The question here is which share of Zr replaced by Hf gives Zr3O (R-3c) a volume per atom of 17.078 Å³, within 0.070 Å³, and we settled it with MACE-MPA-0 calculations in MACE 0.3.16. The available runs are restricted to 0, 33.3, 50, 83.3 and 100 %, and intermediate settings were not computed.

At 50 %, the starting point, the result is 17.754 Å³.

Since the value is too high and one run cannot tell which way to go, we checked 83.3 % as well and found 17.312 Å³.

The change was in the right direction but too small, and the next run, at 100 %, goes further. It gives 17.107 Å³.

This is within the tolerance, which ends the search after three runs.